### Which of the single layers had the electron affinity we wanted

Among 14 single layers, we looked for a crystal whose electron affinity came to 4.4 eV, to within 0.1 eV, running r2SCAN in VASP for one candidate at a time. Before any of this, the crystal structures had been relaxed with PBEsol.

From earlier calculations we already had the band gap of each candidate, listed below.

```
candidate   band gap (eV)
Pt2Se3S              1.69
BiSbI6               2.60
MoSe2                1.69
CdGeBr6              1.92
Sb2PICl2             1.20
Al3BP4               1.80
CaMg2Br6             5.35
HfSn3Se6S2           0.59
CaMg2I6              4.20
ZrHf2S6              1.47
As4Se5S              0.94
Bi4Sb2Te9            1.04
CaMg2Cl6             6.25
TiCrCl6              0.35
```

For single layers, earlier results suggested that when the band gap was larger, the electron affinity was mostly smaller. That steered the choice.

1. The search began with Bi4Sb2Te9, at 4.2 eV.
2. That was too low, so the next crystal had a smaller band gap. It was As4Se5S, with 0.94 eV, and it gave 4.4 eV.

So this crystal was the one, and the search ended.